Among 12 crystals of space group Pm-3m, we look for a Young's modulus of 403.2 GPa, within 20.0 GPa. The Young's modulus of each candidate is calculated in turn, with AM05 in SIESTA. For each candidate, the volume per atom is known from previous calculations. We list these values first.

| candidate | volume per atom (Å³) |
|---|---|
| Y3InN | 21.776 |
| K4I3Cl | 42.817 |
| Ba3SnO | 32.093 |
| NbO | 12.288 |
| K4ICl3 | 36.285 |
| TiO | 11.000 |
| RbNa3F4 | 16.309 |
| Ba3GeO | 30.652 |
| K4HI3 | 42.406 |
| K4H3I | 33.188 |
| Rb3NaF4 | 20.683 |
| Ta3MoC4 | 10.729 |

We can use what is known about crystals of space group Pm-3m. In earlier results, those with a larger volume per atom mostly had a lower Young's modulus, and we choose the next candidate accordingly.

The first candidate is K4HI3, and its Young's modulus comes out as 15.2 GPa.

To bring the result up, we pick a crystal with a smaller volume per atom, namely RbNa3F4 at 16.309 Å³. The calculation gives 57.5 GPa.

We fell short, so next comes Ta3MoC4, whose volume per atom of 10.729 Å³ is smaller. Its result is 560.7 GPa.

The linear estimate gives a volume per atom of about 12.476 Å³. The nearest candidate left is NbO, whose volume per atom is 12.288 Å³, and its result is 400.0 GPa.

This result agrees with 403.2 GPa within the tolerance, and the search ends with this crystal after four runs.